# Finding the strain along the line at right angles to a shortest lattice vector under uniaxial stress at which W2SeS3 (single layer) reaches a target band gap

At which strain along the line at right angles to a shortest lattice vector under uniaxial stress the band gap of W2SeS3 (single layer) comes to 1.908 eV, within 0.004 eV, is settled here by calculations with optB88-vdW in SIESTA. Before these calculations, all structures were relaxed with PBEsol. Only the settings -1, -0.5, 0, +0.5 and +1 % were available for the runs.

At 0 %, the first run yields 1.887 eV. Since the value is too low and one run alone cannot show the direction, a second run follows at +0.5 %, giving 1.865 eV. The last two runs, joined by a straight line, place the target at about −0.48 %. At −0.5 %, the nearest setting to that, the result is 1.907 eV. This is within the tolerance, so the search ends here.